For WMoO6 (Cmm2), the question is which strain along [001] under uniaxial stress gives a band gap of 1.281 eV, with a tolerance of 0.030 eV. The runs use WC in GPAW. The crystal structures had been relaxed with r2SCAN before these calculations. Calculations are available only at -3, -1.5, 0, +1.5 and +3 %.

The search begins at 0 %, which gives 1.100 eV. The value is too low, and a single run does not tell which direction to take, so a second run follows at -1.5 %, giving 1.294 eV. This meets the target of 1.281 eV within the tolerance, which ends the search.